# Setting the lattice parameter a of ScN (rock salt) by share of Sc replaced by Ti

Task: find the share of Sc replaced by Ti at which the lattice parameter a of ScN (rock salt) reaches 4.31 Å, within 0.01 Å. Calculations use PBE in VASP. We can run at 0, 25, 50, 75 and 100 % and at no other setting.

The first run is at 100 %. It gives 4.25 Å. Run one was made at an extreme setting and came out too low. That leaves settings on one side only. 50 % is next, with a result of 4.38 Å.

The last two points, joined by a straight line, hit the target near 77 %. Next run: 75 %. Result: 4.31 Å. The target was 4.31 Å. This result is within the tolerance, so the search stops.